Matching a wanted formation energy within crystals of four elements

We search 9 crystals of four elements for a formation energy of -1.52 eV/atom, within 0.06 eV/atom, calculating one candidate after another with PBE in VASP 6.6.1. Earlier calculations provide the mean nearest-neighbour distance for every candidate, listed in the following table.

\begin{tabular}{lrr}
\hline
candidate & structure & mean nearest-neighbour distance (Å) \\
\hline
AlIn3Sb3As & Pm & 2.72 \\
AlFeNiRu & F-43m & 2.55 \\
GeSnTeSe & Cm & 2.81 \\
In2Ag4SnSb & Pmm2 & 2.93 \\
Al3InAs2P2 & Pm & 2.45 \\
Co2Ni2As3P & Pmm2 & 2.36 \\
CaNb2Sn3O9 & P-3m1 & 2.10 \\
MgZn4SnO6 & Cm & 2.00 \\
Zr4CoNi3Si4 & Pm & 2.48 \\
\hline
\end{tabular}

We can use what is known for crystals of four elements. In earlier results, those with a larger mean nearest-neighbour distance mostly had a higher formation energy, so that is how we pick. We start with Al3InAs2P2: -0.44 eV/atom. Since that is too high, we choose MgZn4SnO6, with a smaller mean nearest-neighbour distance of 2.00 Å, and obtain -1.52 eV/atom. That matches the target -1.52 eV/atom within the tolerance, so this is the crystal we wanted.